Finding a target density of states near the Fermi level among crystals that contain antimony

LDA calculations in GPAW are used to find, among 14 crystals that contain antimony, one with a density of states near the Fermi level of 0.34 states/eV per atom. A result within 0.02 states/eV per atom counts as a match. Candidates are calculated one by one. The crystal structures had been relaxed with r2SCAN before these calculations. The mean atomic mass is available for all candidates before the search. The list follows.

| candidate | structure | mean atomic mass (u) |
|---|---|---|
| CaZn2Sb2 | P-3m1 | 82.9 |
| MnAlSbS | R3m | 58.9 |
| SnSbO4 | I-4m2 | 50.7 |
| Al2Ga2SbN3 | Cm | 44.6 |
| GaInSbP3 | P3m1 | 66.5 |
| InAuSb2 | P3m1 | 138.8 |
| In2SbN | R3m | 91.4 |
| Ga4Sb3P | P-43m | 84.4 |
| Bi2SbTe2S | P-3m1 | 137.8 |
| Y2SbTe2S | P-3m1 | 97.8 |
| GaInSb2 | P4/mmm | 107.0 |
| InBSbAs | Pmm2 | 80.6 |
| Ga3SbAs4 | P3m1 | 78.8 |
| Li2InSbSe4 | I-4m2 | 70.8 |

Among crystals that contain antimony, those with a higher mean atomic mass mostly have a higher density of states near the Fermi level. The search uses this as a guide. The first run is for Ga4Sb3P. Its density of states near the Fermi level is 0.04 states/eV per atom. The value falls short. Moving to a higher mean atomic mass, the next candidate is Bi2SbTe2S (137.8 u). It gives 0.58 states/eV per atom. By a straight line through the last two results, the target lies at a mean atomic mass of about 114.1 u. Among those not yet calculated, GaInSb2 is closest, with 107.0 u. Its result is 0.58 states/eV per atom. Too high. In2SbN is chosen next for its lower mean atomic mass of 91.4 u. The result is 0.33 states/eV per atom. This crystal is the one sought. The search ends.